**Ba2SrTi3O9 (Cmmm): setting the lattice parameter a by changing the pressure**

The target is a lattice parameter a of 5.45 Å for Ba2SrTi3O9 (Cmmm), with a tolerance of 0.01 Å. The pressure is varied, and each setting is calculated with rigid-ion Morse in LAMMPS. Only the values 0, 5, 10 and 20 GPa can be sampled in the calculations.

At 0 GPa, the first run gives 5.63 Å.

The value so far is too high. We know that pressure usually shortens the lattice parameters. The next run therefore used 5 GPa. It gave 5.57 Å.

Not far enough yet. Continuing in the same direction, the run at 20 GPa gives 5.45 Å.

This value is close enough to the target. The search is complete after three runs.